This section asks what share of Si replaced by Ge brings the effective electron mass of Si3SnO8 (C2/m) to 0.201 mₑ. A tolerance of 0.009 mₑ applies, and the calculations use LDA in GPAW with local orbitals. All calculations start from structures that had been relaxed with PBEsol. The accessible settings are limited to 0, 33.3, 66.7 and 100 %.

The search begins at 33.3 %, which yields 0.316 mₑ. This value is too high. One run does not show which way to move, so a second run is made at 100 %. It gives 0.196 mₑ. This meets the target of 0.201 mₑ within the tolerance. Two runs were needed in total. Interpolation between the calculated points gives about 97.2 % for a value of exactly 0.201 mₑ.